## The work function of films that contain silver: finding a suitable crystal

In this exercise, the work function of 11 films that contain silver is calculated candidate by candidate with PBEsol in VASP, until one is found at 4.46 eV within 0.04 eV.

The table below lists the mean nearest-neighbour distance of the candidates, as obtained in earlier calculations.

| candidate | crystal structure | film | mean nearest-neighbour distance (Å) |
|---|---|---|---|
| Ag3Sb(100) | Pmmn | 9.6 Å | 2.8871 |
| Ag9SnPb2(0001) | – | 7 Å, Pb at the surface | 2.9197 |
| Co2Ag(110) | I4/mmm | 3.8 Å | 2.3773 |
| LiCdAg2(110) | Heusler | 9.1 Å | 2.7715 |
| Mg2AgPt(110) | P4/mmm | 8.8 Å | 2.6932 |
| Li10Cd5Ag3Au2(100) | – | 11 Å, Au at the surface | 2.7203 |
| CoAg2Sn(110) | F-43m | 4.5 Å | 2.6199 |
| CoCuAg2(110) | P4mm | 7.7 Å | 2.4821 |
| AgAu2Sn(11-20) | P-6m2 | 4.2 Å | 2.7095 |
| Ca2ZnAg(010) | Amm2 | 4.0 Å | 2.8188 |
| NiAg(10-10) | R-3m | 3.9 Å | 2.4582 |

Since earlier results for films that contain silver show that a larger mean nearest-neighbour distance mostly accompanies a smaller work function, we let the mean nearest-neighbour distance guide the choice. The first candidate is NiAg(10-10). Its work function comes out as 4.89 eV. Too high a value calls for a larger mean nearest-neighbour distance. The next candidate is CoAg2Sn(110), at 2.6199 Å, and it yields 4.37 eV. As the result is too low, we proceed to CoCuAg2(110), whose mean nearest-neighbour distance of 2.4821 Å is smaller. The calculation gives 4.47 eV. The value is within the tolerance of the target, and this crystal is the one sought.